Finding the biaxial strain in the (100) plane that gives Ti2N (I4_1/amd) a target density

The density of Ti2N (I4_1/amd) should come to 4.966 g/cm³, within 0.005 g/cm³. Runs with GFN1-xTB in tblite 0.8.0 search for the biaxial strain in the (100) plane that gives it. Settings are limited to -3, -2, -1 and 0 %.

A first run at -3 % yields 5.062 g/cm³. Because stretching a crystal usually lowers its density, a value that is too high points to -2 % as the next setting. It gives 5.028 g/cm³. Drawing a straight line through the last two results puts the target near -0.2 %. The closest available setting is 0 %, which gives 4.967 g/cm³. The target, 4.966 g/cm³, is reached within tolerance, so the search ends here after three runs.